# The volume per atom of TiRe2Mo (Heusler) as a function of biaxial strain in the (110) plane

Calculations with PBEsol in VASP are used to find the biaxial strain in the (110) plane at which the volume per atom of TiRe2Mo (Heusler) comes to 14.48 Å³, to within 0.03 Å³. Calculations are available only at -3, -2, -1 and 0 %.

A first calculation at 0 % yields 14.81 Å³. The value obtained so far is too high. Since stretching a crystal usually gives it more volume, the next setting is -2 %, which gives 14.46 Å³. This lies within the tolerance, and no further runs are required.